**Tuning the lattice parameter c of AlB4As2N3 (Cm) by pressure**

I need the pressure at which AlB4As2N3 (Cm) has a lattice parameter c of 5.0534 Å, with a tolerance of 0.0010 Å. To find it I ran rev-vdW-DF2 calculations in VASP 6.6.1 at several settings. I can run the calculation at 0, 1, 2, 3 and 4 GPa and at no other setting.

My first setting was 4 GPa, which gives 5.0258 Å. The value so far is too low. Since pressure usually shortens the lattice parameters, I moved to 3 GPa, which gave 5.0324 Å. A straight line through the last two runs reaches the target at about -0.2 GPa. The nearest available setting is 0 GPa, which gives 5.0539 Å. With 5.0539 Å at 0 GPa, the target of 5.0534 Å is met.